## Progress on matching a set formation energy among crystals that contain bismuth

We set out to find which of 10 crystals that contain bismuth has a formation energy of -0.622 eV/atom, within 0.090 eV/atom, calculating the formation energy with PBEsol in VASP for one candidate at a time.

The volume per atom of each candidate is known from earlier calculations and is listed in the table below.

| candidate | volume per atom (Å³) |
|---|---|
| Cs2AgBiCl6 (P4/mmm) | 31.415 |
| In5TlBi6 (P-4m2) | 29.158 |
| SnBi2Se4 (Cmme) | 28.464 |
| LiV4BiO12 (P-1) | 11.777 |
| K2La2BiSb (Imm2) | 35.482 |
| SrPt2BiP (I4mm) | 21.641 |
| Na6BiP (P-3m1) | 26.781 |
| Ga4Bi3Sb (P-43m) | 30.883 |
| ScAlBi2O6 (I4/m) | 11.727 |
| CdSnBiSb (R3m) | 35.635 |

Within crystals that contain bismuth, earlier results show the volume per atom and the formation energy rising together for the most part, with a larger volume per atom mostly meaning a higher formation energy, and this informed the order of the search.

1. A first calculation, for Ga4Bi3Sb, yielded a formation energy of 0.014 eV/atom.
2. That was higher than wanted, so the search continued with Na6BiP, which has a smaller volume per atom at 26.781 Å³. Its result was -0.334 eV/atom.
3. Drawing a straight line through the two most recent results points to a volume per atom of roughly 23.386 Å³. Among the candidates left, SrPt2BiP lies closest, at 21.641 Å³, and its calculation returned -0.606 eV/atom.

The search therefore stopped with this crystal as the one being looked for.